Which strain along [0001] under uniaxial stress gives Mo2Se3S (P3m1) the wanted density

This search looks for the strain along [0001] under uniaxial stress at which the density of Mo2Se3S (P3m1) comes to 6.626 g/cm³, within 0.010 g/cm³, using PBE+D3(BJ) in GPAW. For this question, the workflow performs runs at 0, +1.2, +2.4 and +3.6 % and at no intermediate setting.

Starting at 0 %, the calculation gives 6.702 g/cm³. The current result is too high, and stretching a crystal usually lowers its density. The next run therefore uses +2.4 % and yields 6.559 g/cm³. The last two runs, joined by a straight line, point to roughly +1.3 %. At +1.2 %, the nearest available setting, the result is 6.630 g/cm³. That is within the tolerance, which ends the search after three runs.